This search looks for the pressure giving MgZnF4 (I4_1/amd) a lattice parameter a of 4.9374 Å, with a tolerance of 0.0060 Å. Each run is a PBE+D3 calculation in SIESTA. For reference, the available settings are 0, 2.5, 5 and 7.5 GPa, and no others.

First run at 0 GPa: 5.0130 Å. Because pressure usually shortens the lattice parameters, and the current value is too high, 5 GPa is the setting to try next. It gives 4.9514 Å. That step helped but fell short, and the next run goes on to 7.5 GPa. Result: 4.9221 Å. No setting hits the target. 5 GPa and 7.5 GPa are neighbours and 4.9374 Å lies between their results, but neither is within the tolerance. Closest is 5 GPa at 4.9514 Å. A straight line between the two reaches 4.9374 Å at about 6.2 GPa.